### GaBP2 (P3m1): finding the biaxial strain in the (11-20) plane that gives the wanted mean nearest-neighbour distance

Here we look for a biaxial strain in the (11-20) plane that brings the mean nearest-neighbour distance of GaBP2 (P3m1) to 2.0800 Å. The tolerance is 0.0020 Å. The runs use PBEsol in ABINIT. Pick from -1.6, -0.8, 0, +0.8 and +1.6 %. Those are the only settings we can run.

First run: at 0 %, we get 2.0975 Å. With the value too high, we look to what we know: stretching a crystal usually moves its atoms apart. This points to -0.8 %, which gives 2.0881 Å.

A straight line through the last two points meets the target at roughly -1.49 %. So we try -1.6 % next. The result is 2.0787 Å. This is close enough to the target of 2.0800 Å, and we stop after three runs.

The table below lists all of these runs, in the order they were made.

<table>
<tr><th>strain (%)</th><th>mean nearest-neighbour distance (Å)</th></tr>
<tr><td>0</td><td>2.0975</td></tr>
<tr><td>-0.8</td><td>2.0881</td></tr>
<tr><td>-1.6</td><td>2.0787</td></tr>
</table>